The task is to pick out, from 13 crystals of space group P2_1/m that contain nitrogen, a crystal whose density is 7.9 g/cm³ within 0.3 g/cm³. Candidates are run one after another with PBEsol in VASP. Known mean atomic mass for all candidates:

| candidate | mean atomic mass (u) |
|---|---|
| ZrHfCN | 73.93 |
| LaCN2Cl | 42.88 |
| YIn3N4 | 61.17 |
| TaNb2N3 | 68.13 |
| Ga2InN3 | 49.38 |
| Hf2VN3 | 74.99 |
| Si2GeN4 | 26.40 |
| Ge2SiN4 | 32.77 |
| Si2SnN4 | 32.99 |
| BaCSNCl | 46.17 |
| GeSn2N4 | 52.30 |
| Sc3InN4 | 38.21 |
| YInN2 | 57.94 |

Guide for the search: among crystals of space group P2_1/m that contain nitrogen, the mean atomic mass and the density have mostly risen together in earlier results, a higher mean atomic mass going with a higher density.

1. The first crystal calculated is BaCSNCl, giving 3.4 g/cm³.
2. Going to a higher mean atomic mass because the value is too low: ZrHfCN, mean atomic mass 73.93 u, result 10.2 g/cm³.
3. A straight line through the last two results puts the target at a mean atomic mass of about 64.54 u. Nearest of those left is YIn3N4, at 61.17 u, and it gives 7.8 g/cm³.

This crystal meets the target of 7.9 g/cm³. Search ended after three runs.